# The band gap of crystals with the zinc-blende structure and a search for a chosen value

Suppose we want a crystal with a band gap of 1.7 eV, give or take 0.1 eV, among 10 crystals with the zinc-blende structure. We calculate the band gap of the candidates one by one with SCAN, using VASP.

For each candidate, the formation energy is known from previous calculations. These values are collected here.

| candidate | formation energy (eV/atom) |
|---|---|
| SiGe | 0.0327 |
| AlSb | −0.2105 |
| AlP | −0.7514 |
| SiC | −0.3385 |
| InI | −0.4433 |
| SnSb | 0.2505 |
| InAs | −0.3269 |
| AlAs | −0.6026 |
| AlN | −1.6879 |
| MnN | −0.2789 |

Among crystals with the zinc-blende structure, earlier results show that the band gap is mostly smaller when the formation energy is higher. This guided which candidate we tried.

1. We start with SiGe. Its band gap is 0.8 eV.
2. Since we are below the target, we look for a lower formation energy. For SiC it is −0.3385 eV/atom, and the result is 1.7 eV.

This crystal fulfils the target of 1.7 eV. It is the one we were looking for, found after two runs.